I wanted to find which of 9 crystals of space group Pnma has a minimum direct gap of 1.288 eV, within 0.100 eV, calculating the minimum direct gap for one candidate at a time with r2SCAN in the unnamed plane-wave code. All structures used here had first been relaxed with PBE. For every candidate, the mean atomic mass was known beforehand. It is listed below.

\begin{tabular}{lr}
\hline
candidate & mean atomic mass (u) \\
\hline
CaH2 & 14.03 \\
FeHO2 & 22.21 \\
YCoO3 & 39.17 \\
SrMgO2 & 35.98 \\
SnSeO5 & 39.67 \\
BiSbSe3 & 113.53 \\
HfSeO5 & 48.21 \\
NaCaAsO4 & 28.86 \\
NaCdAsO4 & 39.19 \\
\hline
\end{tabular}

I guide the choice by a trend seen in earlier results for crystals of space group Pnma: those with a higher mean atomic mass mostly have a smaller minimum direct gap.

I started with SrMgO2 and obtained 4.207 eV.

To bring the value down, I picked BiSbSe3, with a higher mean atomic mass (113.53 u), and got 1.219 eV.

That matches the target of 1.288 eV within the tolerance, so this is the crystal I was after.